Out of 10 crystals that contain silicon, which one comes to a minimum direct gap of 4.7 eV, within 0.2 eV? We check the candidates one after another with PBE0 in VASP 6.6.1. Before these calculations, the structures had been relaxed with PBEsol.

Each candidate's mean atomic mass is known in advance, as the table shows:

\begin{tabular}{lrr}
\hline
candidate & structure & mean atomic mass (u) \\
\hline
LaScSi2O7 & C2 & 32.00 \\
SnSiO4 & Cmmm & 35.13 \\
SiGe & wurtzite & 50.36 \\
Si3N4 & Fd-3m & 20.04 \\
Si9Sn & I-4m2 & 37.15 \\
SiSnC2 & P3m1 & 42.70 \\
TiSiO4 & F-43m & 23.32 \\
HfSi2GeO8 & I-4m2 & 36.27 \\
TiSi2O6 & C2 & 22.23 \\
ScInSi2O7 & C2 & 29.81 \\
\hline
\end{tabular}

For crystals that contain silicon, earlier results show that mean atomic mass and minimum direct gap tend to move in opposite directions: a higher mean atomic mass mostly means a smaller minimum direct gap. We use this to pick the next candidate.

Our first calculation, for TiSiO4, gives 6.9 eV.

The result is above the target, so we turn to a crystal with a higher mean atomic mass, namely LaScSi2O7 (32.00 u), which gives 7.5 eV.

With LaScSi2O7, the value moved away from the target rather than toward it. The mean atomic mass is a guide, not the whole answer, so we carry on. Since the result exceeds the target, the search turns to SiSnC2, whose mean atomic mass is higher, at 42.70 u. Its result is 3.7 eV.

The last two results, joined by a straight line, reach the target at a mean atomic mass of about 39.88 u. Among the remaining crystals, Si9Sn is nearest with 37.15 u, giving 1.5 eV.

Contrary to the rule of thumb, Si9Sn takes us further from the target. The mean atomic mass is clearly not the whole story, but the search continues. Since the value falls short, we look for a lower mean atomic mass and choose SnSiO4, with 35.13 u. Its result is 4.8 eV.

This crystal fits the target of 4.7 eV, and the search ends here.